Target: a volume per atom of 20.513 Å³ for Zr2NiPtSn2 (R3m), within 0.030 Å³. Setting: strain along [1-100] under uniaxial stress. Method: PBE in VASP. Calculations are available only at -3, -1.5, 0, +1.5 and +3 %.

Run one uses −1.5 % and gives 20.592 Å³.

Because stretching a crystal usually gives it more volume, a result that is too high points to −3 %. That setting gives 20.464 Å³.

Between the neighbouring settings −3 % and −1.5 %, the result passes through the target of 20.513 Å³. Neither setting is within the tolerance. The nearest result is 20.464 Å³ at −3 %. By linear interpolation, the target would be reached at about −2.4 %.